# Search for a chosen formation energy among crystals that contain tin

Which of 9 crystals that contain tin has a formation energy of −1.889 eV/atom, within 0.100 eV/atom? The formation energy is calculated for one candidate at a time, with MACE-MPA-0 in MACE.

Earlier calculations provide the mean nearest-neighbour distance of all candidates. They are collected in the table below.

| candidate | mean nearest-neighbour distance (Å) |
|---|---|
| Ge3SnPb2 (I-4m2) | 2.7102 |
| LiAg2Sn (Heusler) | 2.8800 |
| KLiSn4Br10 (I422) | 2.8941 |
| Zn3CdSiSnO8 (R3m) | 1.9147 |
| NiCu2Sn (Cmcm) | 2.5830 |
| TiSnO3 (I4/m) | 1.9057 |
| HfGeSn2N4 (Cm) | 1.9963 |
| Ba2ZrSnO6 (Fm-3m) | 2.2779 |
| ScSn3As4 (Pm-3m) | 2.8584 |

In crystals that contain tin, the mean nearest-neighbour distance and the formation energy mostly rise together, as earlier results show. Those with a larger mean nearest-neighbour distance thus tend to have a higher formation energy. This guided the search.

1. The first candidate is HfGeSn2N4. Its formation energy is −0.320 eV/atom.
2. This is too high. A crystal with a smaller mean nearest-neighbour distance is next. This is TiSnO3, with a mean nearest-neighbour distance of 1.9057 Å. It gives −2.471 eV/atom.
3. From the last two results, a linear estimate gives a mean nearest-neighbour distance of about 1.9302 Å. The next candidate is Zn3CdSiSnO8, with 1.9147 Å. It gives −1.726 eV/atom.

Of the values computed in three runs, the one for Zn3CdSiSnO8 (−1.726 eV/atom) came closest. By those results and the search rule, the wanted crystal should have a mean nearest-neighbour distance between 1.9057 Å and 1.9147 Å. No untried candidate falls there, so the search ends without a result.